Data on crystals of two elements: selection by band gap

Which of 13 crystals of two elements has a band gap of 3.628 eV, within 0.200 eV? The band gap is calculated for one candidate at a time, with HSE06@PBE in GPAW. All calculations were performed on structures previously relaxed with r2SCAN+rVV10.

The following table gives the known mean atomic mass of each candidate.

| candidate | mean atomic mass (u) |
|---|---|
| GeO (P4/nmm) | 44.31 |
| MgI2 (CdI2 type) | 92.70 |
| AlN (P-6m2) | 20.49 |
| SnSe (Cmcm) | 98.84 |
| ZrI2 (Pmn2_1) | 115.01 |
| SiH (P-3m1) | 14.55 |
| GeH2 (P2_12_12_1) | 24.88 |
| HC (P-3m1) | 6.51 |
| GeF2 (P2_12_12_1) | 36.88 |
| WSe2 (P6_3/mmc) | 113.93 |
| SnCl2 (fluorite) | 63.20 |
| SnCl2 (Pnma) | 63.20 |
| PbSe (Cmcm) | 143.09 |

Among crystals of two elements, a higher mean atomic mass has mostly been found together with a smaller band gap in earlier results, and the selection was guided accordingly. First, SnSe is calculated, giving a band gap of 0.476 eV. With the result too low, HC is taken next, as its mean atomic mass of 6.51 u is lower. It gives 4.783 eV. A straight line through the last two results puts the target at a mean atomic mass of about 31.27 u. Of the remaining candidates, GeF2 comes closest with 36.88 u, and it gives 5.091 eV. With GeF2, the search moves away from the target, contrary to the rule of thumb. The mean atomic mass is therefore not decisive on its own. The search is continued. A crystal with a higher mean atomic mass is required, as the last value is too high. SnCl2 (fluorite), whose mean atomic mass is 63.20 u, yields 3.524 eV. The target of 3.628 eV is matched within the tolerance by this crystal, and the search was closed after four runs.